Calculations with LDA in CP2K were performed for one candidate at a time, to identify which of 11 crystals that contain gallium has a band gap of 2.12 eV within 0.05 eV. The mean nearest-neighbour distance of each candidate, taken from earlier calculations, is listed below.

| candidate | mean nearest-neighbour distance (Å) |
|---|---|
| GaAs (Pa-3) | 2.410 |
| Al5GaSb2P4 (Cm) | 2.395 |
| GaB2N3 (C2/m) | 1.489 |
| AlGaB2As4 (P-42m) | 2.193 |
| GaTlTeSe (P-6m2) | 2.617 |
| Al4GaAs5 (R3m) | 2.437 |
| AlGa3SbPN2 (Cm) | 2.049 |
| AlGa4InP6 (P3m1) | 2.359 |
| ScGaGeTe4 (R3m) | 2.781 |
| Ga2InBiSb2 (P3m1) | 2.662 |
| GaInCu2S4 (I-4) | 2.283 |

For crystals that contain gallium, earlier results indicate that the band gap tends to be smaller when the mean nearest-neighbour distance is larger. This was used to select the next candidate.

First, GaInCu2S4 was calculated. The result is 0.38 eV. The result is too low. The next candidate, GaB2N3, has a smaller mean nearest-neighbour distance (1.489 Å) and gives 2.09 eV. This crystal meets the criterion, and the search stops here.